This section searches 15 crystals of space group R32 for one with a Young's modulus of 186 GPa. A deviation of 8 GPa is allowed. Each candidate is calculated separately with MACE-MPA-0 in MACE 0.3.16. The next table shows one value per candidate. It is the volume per atom, taken from earlier calculations.

\begin{tabular}{lr}
\hline
candidate & volume per atom (Å³) \\
\hline
AlGaB2O6 & 8.598 \\
AlGaS3 & 18.223 \\
ZnSiO3 & 9.178 \\
Sc2AlBiO6 & 12.677 \\
Al3InO6 & 9.754 \\
NaSr6LiIr2O12 & 14.317 \\
LaSc2BO6 & 12.300 \\
ScFeO3 & 11.396 \\
LuYS3 & 24.650 \\
AlGaO3 & 9.334 \\
CrBiO3 & 13.433 \\
Nb3Cr3Si2 & 14.155 \\
AlGaSe3 & 21.548 \\
ScAl2InO6 & 10.579 \\
LiCuBi2O6 & 13.335 \\
\hline
\end{tabular}

Earlier results for crystals of space group R32 show a trend. Those with a larger volume per atom mostly have a lower Young's modulus. We use this to guide the choice. The first crystal to be calculated is NaSr6LiIr2O12. It gives 117 GPa. This is too low. The next choice is ScAl2InO6, which has a smaller volume per atom of 10.579 Å³. Its result is 237 GPa. The last two results define a straight line. On this line, the target lies at a volume per atom of about 12.168 Å³. The next candidate is LaSc2BO6, with 12.300 Å³. It gives 106 GPa. A straight line through the last two results puts the target at a volume per atom of about 11.249 Å³. Of the remaining candidates, ScFeO3 comes nearest, with 11.396 Å³. It gives 181 GPa. The target of 186 GPa is met within the tolerance. The search over crystals took four runs.